The question addressed here is which of 13 crystals of space group P3m1 has a maximum zone-centre phonon frequency without LO shift of 806.8 cm⁻¹, within 30.0 cm⁻¹. The maximum zone-centre phonon frequency without LO shift is calculated for one candidate at a time with PET-MAD-S 1.6 in UPET.

Each candidate's mean atomic mass has been determined previously and is shown below.

| candidate | mean atomic mass (u) |
|---|---|
| HgSnPbSe3 | 127.2 |
| ScAl4InN6 | 29.3 |
| Zn2CdHgS4 | 71.5 |
| CdHg2Te2S | 133.5 |
| Ga3In3As2N4 | 63.3 |
| Zn2PbSeS2 | 80.2 |
| Al6SbN5 | 29.5 |
| VWCN | 65.2 |
| SiSnC | 52.9 |
| NbSi2C3 | 30.9 |
| MgZnHgTe3 | 112.2 |
| YAlN2 | 36.0 |
| InAgAu3 | 162.7 |

Among crystals of space group P3m1, previous calculations indicate that a higher mean atomic mass generally accompanies a lower maximum zone-centre phonon frequency without LO shift. The search is directed accordingly.

The search begins with MgZnHgTe3, for which the calculation gives 273.1 cm⁻¹. Since the value falls short of the target, the search turns to a crystal with a lower mean atomic mass, namely ScAl4InN6 (29.3 u). The result is 840.6 cm⁻¹. The last two results, taken along a straight line, suggest a mean atomic mass near 34.2 u. Among those not yet calculated, YAlN2 comes closest at 36.0 u. Its result is 742.3 cm⁻¹. As the result is too low, Al6SbN5 is chosen next, its mean atomic mass of 29.5 u being lower. It produces 827.4 cm⁻¹. This crystal is therefore the one sought, and the search concludes.